# Identifying a crystal with the target density among crystals of space group Ama2

Candidates from 8 crystals of space group Ama2 are calculated one by one with PBEsol in Quantum ESPRESSO until one has a density of 14.0 g/cm³ within 0.2 g/cm³. For all candidates, the mean atomic mass is known beforehand and listed below.

```
candidate   mean atomic mass (u)
VMnBe                      38.30
Cu2HgGeS4                  66.07
MgGePb2N4                  70.92
CdCu2GeS4                  55.05
AuBiO3                     90.79
LiHS                       13.34
CdCu2GeTe4                102.82
Ta3CN2                     97.15
```

The choice uses the trend found earlier for crystals of space group Ama2: a higher mean atomic mass mostly comes with a higher density.

First, MgGePb2N4 is calculated, giving 7.7 g/cm³. This is too low, so a crystal with a higher mean atomic mass follows: Ta3CN2 (97.15 u), which gives 14.1 g/cm³. It is thus the crystal sought, identified after two runs.